We search for the biaxial strain in the (001) plane that gives TiMoC (I-4m2) an in-plane stress of -4.354 GPa within 0.400 GPa. The in-plane stress is calculated with PET-OMat-S in UPET. Only the settings -1, -0.5, +0.5 and +1 % are available for calculation.

At +1 %, the first run yields 3.830 GPa. The search has so far given a value that is too high. We used the fact that more stretching needs more tensile stress to choose the next setting. That setting is +0.5 %. The result is 2.018 GPa. Drawing a straight line through the last two runs gives about -1.26 %. At -1 %, the nearest available setting, the result is -4.401 GPa. The deviation from -4.354 GPa is within the tolerance. In total, the search took three runs.